In this example we search among 9 crystals that contain antimony. The goal is an effective hole mass of 0.19 mₑ, within 0.04 mₑ. We run PBE calculations in Quantum ESPRESSO 7.5, one candidate after another.

Before we start, let us look at what is known. Earlier calculations provide the minimum direct gap of each candidate. The table lists them.

| candidate | structure | minimum direct gap (eV) |
|---|---|---|
| Li3Sb | P6_3/mmc | 1.820 |
| Li2NbSbO6 | Amm2 | 1.575 |
| Cs3SbAsCl9 | P3m1 | 2.535 |
| ZrCoSb | half-Heusler | 1.749 |
| Al2B3Sb5 | C2 | 1.301 |
| Al5Sb2As3 | R3m | 0.473 |
| AlGaSb2N4 | Pm | 0.770 |
| Al4SbAsP2 | Cm | 0.931 |
| Al8SbP7 | Cm | 0.577 |

Earlier work on crystals that contain antimony gives us a hint. If the minimum direct gap is larger, the effective hole mass is mostly larger as well. We follow this hint when choosing.

We start with Cs3SbAsCl9. The calculation gives 1.23 mₑ.

The result is above what we want. We turn to Li2NbSbO6, which has a smaller minimum direct gap of 1.575 eV. Its calculation gives 2.53 mₑ.

Here the rule of thumb fails. Li2NbSbO6 moved us away from the target. The minimum direct gap does not explain everything. We continue. A smaller minimum direct gap is called for, as the last value was too high. For Al5Sb2As3, with a minimum direct gap of 0.473 eV, the calculation gives 0.20 mₑ.

This is the crystal we were looking for. The search stops here.